We determine the biaxial strain in the (0001) plane at which the density of InAg9Sn2 (P-6m2) reaches 9.31 g/cm³ to within 0.02 g/cm³, using r2SCAN calculations in VASP. Runs are available exclusively at -1.5, 0, +1.5 and +3 %, and no intermediate settings were examined.

An initial run at 0 % yields 9.48 g/cm³.

The result to date is too high. It is established that stretching a crystal usually lowers its density, so the search continues with +1.5 %, for which a value of 9.32 g/cm³ is obtained.

Agreement with 9.31 g/cm³ is thus achieved within the tolerance, concluding the search after two runs.